# Searching crystals that contain germanium for a target effective electron mass

We look for a crystal among 11 crystals that contain germanium with an effective electron mass of 0.223 mₑ. A result within 0.020 mₑ counts. Each candidate is calculated on its own with PBEsol in the unnamed plane-wave code. For each candidate, the minimum direct gap is already known from earlier calculations. The table shows these values.

```
candidate   structure  minimum direct gap (eV)
BaZr2GeO6        Pmm2                      3.3
ZnCuAgGeS4        I-4                      0.3
Ge3Sn3N8         Imm2                      0.5
SiGe5N8          R-3m                      2.1
MgBeGe2As4        I-4                      0.7
Si3GeO8          P3m1                      4.7
Si3Ge3N8         R-3m                      1.6
GeO2         P4_2/mnm                      1.6
Si4GePbN8          Pm                      1.6
Hf2SiGeO8        Cmm2                      2.7
ThGeO4         I4_1/a                      4.1
```

For crystals that contain germanium, earlier results show that the minimum direct gap and the effective electron mass mostly rise together. So a larger minimum direct gap points to a larger effective electron mass. I chose candidates with this in mind. The search begins with Ge3Sn3N8. Its effective electron mass is 0.126 mₑ. That value is too low. We move to a larger minimum direct gap and take MgBeGe2As4, whose minimum direct gap is 0.7 eV. The result is 0.193 mₑ. Since the result is too low, we look for a larger minimum direct gap. GeO2 has 1.6 eV. Its result is 0.230 mₑ. This is within the tolerance of the target. So this is the crystal we were looking for.